# Thickness of a film with (11-20) faces needed for a given mean nearest-neighbour distance in TaNbC (P3m1)

Which thickness of a film with (11-20) faces gives TaNbC (P3m1) a mean nearest-neighbour distance of 2.0988 Å, within 0.0020 Å? Runs with MACE-MPA-0 in MACE 0.3.16 settle it. The available settings are 4.7, 6.2, 7.8 and 9.3 Å, and no others can be run.

The first run, at 7.8 Å, gives 2.1297 Å. The result is too high, and a single run cannot tell which way to move. At 9.3 Å it is 2.1378 Å.

The last step moved away from the target, so the search turns to 6.2 Å on the other side. It gives 2.1083 Å. Right direction, too short a step. The next run goes on to 4.7 Å and gives 2.0985 Å. Close enough to the target. Search finished after four runs.